**Band gap among crystals that contain gallium**

Among 10 crystals that contain gallium, one is sought whose band gap equals 1.08 eV to within 0.10 eV. Candidates are calculated in turn with WC, using SIESTA. The crystal structures had previously been relaxed with PBEsol, and these calculations were made on the relaxed structures. As a guide, the table below gives the mean atomic mass, which is known for every candidate:

| candidate | mean atomic mass (u) |
|---|---|
| GaInP2 (P-4m2) | 62 |
| AlGa2Sb2As (P3m1) | 81 |
| Al3Ga4BAs4N4 (P3m1) | 45 |
| Sc2GaN3 (P3m1) | 34 |
| GaCuO2 (P3m1) | 41 |
| YGa2InN4 (R3m) | 50 |
| Ga3AlN4 (P3m1) | 37 |
| AlGa4AsP4 (R3m) | 50 |
| Al4GaInP6 (C222) | 40 |
| AlGa2In3Sb6 (Cm) | 103 |

For crystals that contain gallium, previous results indicate that the band gap is mostly smaller where the mean atomic mass is higher. The choice of the next candidate is based on this trend. The first candidate is AlGa4AsP4, for which the band gap comes out as 1.28 eV. This is too high, so a crystal with a higher mean atomic mass is taken next: GaInP2, whose mean atomic mass is 62 u. It gives 1.05 eV. Its value lies within the tolerance, and this crystal is accordingly the one that was sought. The search required two runs.